The strain along [0001] under uniaxial stress required for a target volume per atom of Al4Ir2Ru2Mo (P3m1)

Which strain along [0001] under uniaxial stress gives Al4Ir2Ru2Mo (P3m1) a volume per atom of 16.60 Å³, within 0.01 Å³? Runs with PBEsol in Quantum ESPRESSO settle the question. Calculations are available only at the following settings: -1.5, 0, +1.5 and +3 %.

The first run, at 0 %, gives 16.64 Å³. Because stretching a crystal usually gives it more volume and the value so far is too high, −1.5 % is the setting to try next. It gives 16.60 Å³. The value falls inside the tolerance around the target, 16.60 Å³, and the search ends.